At what biaxial strain in the (001) plane does the mean nearest-neighbour distance of La2Al2InSb (Imm2) reach 2.8682 Å, within 0.0010 Å? Calculations with PET-OMat-S in UPET 0.3.1 were used to find out. Calculations are available only at the following settings: -3, -2, -1 and 0 %.

The search begins at 0 %, which gives 2.8863 Å.

The value so far is too high. Since stretching a crystal usually moves its atoms apart, the next setting to try is −1 %, which gives 2.8775 Å.

A straight-line estimate through the last two runs lands at about −2.1 %. Since −2 % is the nearest available setting, that was run next, giving 2.8677 Å.

The search is finished: the result lies within the tolerance, reached in three runs.

The table below lists every run described above, in the order in which they were made.

| strain (%) | mean nearest-neighbour distance (Å) |
|---|---|
| 0 | 2.8863 |
| −1 | 2.8775 |
| −2 | 2.8677 |